### Which of the crystals of space group P3m1 has the wanted volume per atom

One of 10 crystals of space group P3m1 is to be found whose volume per atom is 9.52 Å³, to within 0.10 Å³. GFN1-xTB calculations in tblite treat one candidate at a time.

Each candidate's mean atomic mass, known in advance, is given below.

| candidate | mean atomic mass (u) |
|---|---|
| HfTi5CN5 | 41.66 |
| Si5Sn7 | 80.95 |
| Si2Ge9Sn | 69.05 |
| Ga6As5P | 68.66 |
| Al5Ga3As8 | 58.97 |
| GaAlAs2 | 61.64 |
| Ga5In3P8 | 58.80 |
| Al3GaIn2P6 | 47.18 |
| Ge3Sn | 84.15 |
| AlGa2InAs4 | 72.62 |

The choice uses a trend from earlier results for crystals of space group P3m1: where the mean atomic mass is higher, the volume per atom is mostly larger. Ga6As5P is calculated first and gives 23.75 Å³. To lower the result, the next crystal has a lower mean atomic mass: HfTi5CN5, 41.66 u, giving 9.53 Å³. This is the crystal sought, and the search stops here after two runs.